Among 8 crystals that contain oxygen, the search looks for one with a minimum direct gap of 3.8 eV, within 0.1 eV. Each candidate is calculated separately with optPBE-vdW in VASP. Before these calculations, all structures had been relaxed with HSE06. Already known for every candidate is the mean atomic mass, listed here:

```
candidate,structure,mean atomic mass (u)
Ba2Sn3O8,C2/m,58
GeCO4,I-4,25
GeSnO4,I-4,43
Cd5S4O,I-4m2,71
TiGeO4,I-4,31
Nb2O5,C2/m,38
Ti3Pb2O8,C2/m,53
SiGeO4,I-4,27
```

In crystals that contain oxygen, the minimum direct gap is mostly smaller when the mean atomic mass is higher, as earlier results show. The search uses this trend to pick candidates.

First calculated is Cd5S4O. Its minimum direct gap comes out as 0.7 eV. Too low. The next candidate, Nb2O5, has a lower mean atomic mass of 38 u and gives 2.3 eV. The result lies below the target. Next is GeCO4, whose mean atomic mass of 25 u is lower, and the calculation gives 5.5 eV. The last two results define a straight line that meets the target at a mean atomic mass of about 32 u. The nearest remaining candidate, TiGeO4 at 31 u, yields 4.5 eV. Result of the search: no match. Over four runs, the computed values together with the search rule have placed the expected mean atomic mass between 31 u and 38 u, and no untried candidate is in that range. The closest value obtained is 4.5 eV for TiGeO4.